**Finding the share of Hf replaced by Ti at which HfS2 (CdI2 type) has the wanted lattice parameter c**

Using rev-vdW-DF2 in CP2K 2026.2, we search for the share of Hf replaced by Ti that brings the lattice parameter c of HfS2 (CdI2 type) to 5.674 Å, accepting any result within 0.005 Å. Only the settings 0, 25, 50, 75 and 100 % are available for runs.

A first run at 25 % yields 5.702 Å. Too high, and with one run we do not know in which direction to change the setting. The second run, at 0 %, gives 5.729 Å. Taking a straight line through the last two runs, we expect the target near 51 %. The run at 50 %, the nearest setting available, gives 5.674 Å. The target is met at 50 % with 5.674 Å. In total the search needed three runs.